I searched for the pressure at which the calculated density of states near the Fermi level of TiS2 (R-3m) equals 0.178 states/eV per atom within 0.004 states/eV per atom. All runs used rev-vdW-DF2 in VASP. I could run the calculations only at the following settings: 0, 1, 2, 3 and 4 GPa.

At 0 GPa, the first calculation yielded 0.162 states/eV per atom.

Since the first result, taken at the outermost setting, was too low, only one direction was left to explore. The next run used 1 GPa and returned 0.180 states/eV per atom.

With this value inside the tolerance, I ended the search, having made two runs.